# Among crystals of space group P-6m2: a crystal with a target mean nearest-neighbour distance

Among 9 crystals of space group P-6m2, the one with a mean nearest-neighbour distance of 2.28 Å, within 0.03 Å, is sought. The mean nearest-neighbour distance is calculated for one candidate at a time, with LDA in CP2K. The mean atomic mass of each candidate is available beforehand. It is shown here.

```
candidate  mean atomic mass (u)
Ti6AlSiC4                  32.5
Sc3AlN4                    27.2
Ni7Si4                     47.6
MoBiBr                    128.3
MoAsBr                     83.6
Cr3Ge2                     60.2
MoSbBr                     99.2
MoPBr                      68.9
Ga2InCuO4                  47.7
```

It has been found for crystals of space group P-6m2 that, where the mean atomic mass is higher, the mean nearest-neighbour distance is mostly larger as well. This guides the search. The first choice is MoSbBr, with a result of 2.70 Å. The result is too high. A lower mean atomic mass is therefore sought. Ga2InCuO4 is chosen (47.7 u), and it gives 1.96 Å. The last two results are joined by a straight line. It meets the target near a mean atomic mass of 70.0 u. So MoPBr is taken, at 68.9 u, and gives 2.52 Å. By a linear estimate, a mean atomic mass of about 59.8 u is needed. The closest remaining candidate is Cr3Ge2 (60.2 u). The result is 2.29 Å. This crystal is accordingly the one looked for, and no further crystals are examined.